Films with (0001) faces that contain oxygen: screening for a target ionisation energy

This report follows a search among 10 films with (0001) faces that contain oxygen. The target is an ionisation energy of 5.534 eV within 0.200 eV, and we calculate each candidate with HSE06@PBE in GPAW 26.7.0. Before these calculations, PBEsol relaxes all crystal structures.

The candidates and their band gaps, known from earlier calculations, appear in the table.

<table>
<tr><th>candidate</th><th>crystal structure</th><th>film</th><th>band gap (eV)</th></tr>
<tr><td>SiO2(0001)</td><td>P3_121</td><td>5.5 Å</td><td>5.321</td></tr>
<tr><td>AlGaO3(0001)</td><td>R-3</td><td>17.7 Å</td><td>5.601</td></tr>
<tr><td>CO2(0001)</td><td>–</td><td>8 Å, O at the surface</td><td>7.586</td></tr>
<tr><td>Mg2Pt3O8(0001)</td><td>R-3m</td><td>4.8 Å</td><td>3.408</td></tr>
<tr><td>Al3InO6(0001)</td><td>–</td><td>9 Å, In at the surface</td><td>3.595</td></tr>
<tr><td>La2O3(0001)</td><td>P-3m1</td><td>12.1 Å</td><td>5.607</td></tr>
<tr><td>Al2O3(0001)</td><td>–</td><td>11 Å, Al at the surface</td><td>6.565</td></tr>
<tr><td>Y2O3(0001)</td><td>R-3c</td><td>7.5 Å</td><td>4.276</td></tr>
<tr><td>GeO2(0001)</td><td>P3_121</td><td>7.6 Å</td><td>4.544</td></tr>
<tr><td>YIn3O6(0001)</td><td>–</td><td>10 Å, Y at the surface</td><td>3.312</td></tr>
</table>

The choice follows a trend from earlier results for films with (0001) faces that contain oxygen: where the band gap is larger, the ionisation energy is mostly higher.

For CO2(0001), the first candidate, we get 10.644 eV. The result is too high, so we move to a crystal with a smaller band gap: Y2O3(0001), with 4.276 eV. It gives 5.407 eV. The result identifies this crystal as the one sought, which completes the search.